## The share of Al replaced by Ti at which AlN (rock salt) reaches a set longitudinal speed of sound

The task is to find the share of Al replaced by Ti at which the longitudinal speed of sound of AlN (rock salt) reaches 10.22 km/s, within 0.04 km/s. Calculations with PBEsol in Quantum ESPRESSO answer this. Calculations are available only at 0, 25, 50, 75 and 100 %.

The search starts at 50 %. The result is 10.55 km/s.

The target is lower than this. To learn which way to go, a second run is made at 0 %. It yields 11.74 km/s.

The straight line through the last two points gives 64 %. The nearest possible setting is 75 %. There the value is 10.32 km/s.

The last step went the right way but not far enough. The next run is at 100 %, further on. It gives 10.21 km/s.

The result matches the target of 10.22 km/s within the tolerance. No further run is needed.